Our task is to find the share of Ta replaced by W at which Ta3NbC3 (R3m) has a lattice parameter a of 5.25 Å, within 0.01 Å. Calculations with PBEsol, run in VASP, will answer it. Only the settings 0, 16.7, 66.7, 83.3 and 100 % are open to calculation, and no values in between can be tried.

Starting at 100 %, we find 5.22 Å. An extreme setting was used first, and it produced a value below what we want. The search can only go one way from there. The next run, with 83.3 %, gives 5.25 Å. This is within the tolerance, and the search ends here after two runs.